Target: a shear modulus of 94 GPa, within 3 GPa. Candidates: 13 crystals that contain silver. Each is calculated in turn with PBEsol in VASP 6.6.1.

The formation energy of each candidate is known from earlier calculations. The table lists them.

```
candidate,structure,formation energy (eV/atom)
Li2AgI3,Cmc2_1,-1.03
AgRu3,P4/mmm,0.36
RbAgS,P4/nmm,-0.61
YAgS2,P3m1,-1.37
Co2AgIr,Pmmm,0.28
AlAgTe2,Amm2,-0.20
Rb3AgBr4,Pm-3m,-1.37
In2Ni3Ag,P6/mmm,0.03
In2AgAsSe2,I-4m2,-0.30
CdAgHCO3,P-6m2,-0.74
Cs2AgAsCl6,P4/mmm,-1.23
Co3Ag,Pmmm,0.28
NiAgIr2,P4/mmm,0.41
```

The choice follows a trend seen in earlier results for crystals that contain silver. There, a higher formation energy mostly means a higher shear modulus. AgRu3 is calculated first. It gives 116 GPa. Above the target. A lower formation energy is needed, so In2Ni3Ag comes next, with 0.03 eV/atom. Its result is 41 GPa. Below the target. A higher formation energy is needed, so Co2AgIr comes next, with 0.28 eV/atom. Its result is 95 GPa. This crystal meets the target. Done.